**Screening crystals that contain magnesium by density of states near the Fermi level**

r2SCAN calculations in GPAW, one candidate at a time, are used to find which of 12 crystals that contain magnesium has a density of states near the Fermi level of 0.17 states/eV per atom to within 0.02 states/eV per atom.

The candidates and their mean nearest-neighbour distances, as found in earlier calculations, are as follows.

```
candidate     structure  mean nearest-neighbour distance (Å)
LiMg            WC type                               3.1155
YMgScOs           F-43m                               2.9779
MgSnAs2            P3m1                               2.5794
LiMg2Zn         Heusler                               2.8526
MgNiBi     half-Heusler                               2.6843
LiMg2Ge         Heusler                               2.8968
Mg5Pb               R32                               3.1965
SrMg3          P6_3/mmc                               3.2891
Mg3CuO4           Pm-3m                               2.1033
Mg3Sn        Cu3Au type                               3.1485
MgCoPI             Pmm2                               2.4374
Mg2MnIn         Heusler                               2.9740
```

Earlier results for crystals that contain magnesium show that those with a larger mean nearest-neighbour distance mostly have a higher density of states near the Fermi level. This guides the choice of the next candidate.

First candidate: Mg2MnIn, density of states near the Fermi level 0.49 states/eV per atom.

Above target. Next is MgCoPI, with a smaller mean nearest-neighbour distance of 2.4374 Å: 0.27 states/eV per atom.

Drawing a straight line through the last two results gives about 2.1935 Å for the mean nearest-neighbour distance. Of those left, Mg3CuO4 (2.1033 Å) is nearest: 0.17 states/eV per atom.

This crystal matches the target within the tolerance, which ends the search after three runs.